# Screening crystals of space group R-3 for a target formation energy

Which of 11 crystals of space group R-3 has a formation energy of -1.04 eV/atom, within 0.10 eV/atom? We calculate the formation energy for one candidate at a time with LDA in SIESTA. The table below collects the volume per atom of the candidates from earlier calculations.

| candidate | volume per atom (Å³) |
|---|---|
| Li2TaNbO6 | 10.260 |
| CaMo6S8 | 17.423 |
| AgPO3 | 10.174 |
| Pd2PtTe6 | 23.928 |
| RbAlC2O6 | 11.591 |
| CdPbO3 | 13.637 |
| Mo6SnS8 | 17.635 |
| MoSn2Te6 | 28.818 |
| Al2O3 | 8.719 |
| Zr2TiSe6 | 22.600 |
| TiZnBr6 | 24.173 |

The search draws on earlier results for crystals of space group R-3, which show that a larger volume per atom mostly comes with a higher formation energy.

A calculation on Li2TaNbO6 opens the search and returns -3.14 eV/atom.

Since the value is too low, the next choice is TiZnBr6, with a larger volume per atom of 24.173 Å³. The calculation returns -1.35 eV/atom.

We next calculate MoSn2Te6, whose volume per atom of 28.818 Å³ lies nearest to the estimate of about 26.583 Å³ from a straight line through the last two results. It gives -0.11 eV/atom.

The search ends here without a match. The results so far and the search rule place the wanted crystal at volume per atom between 24.173 Å³ and 28.818 Å³, but none of the untried candidates falls in that range. The closest result is that of TiZnBr6, at -1.35 eV/atom.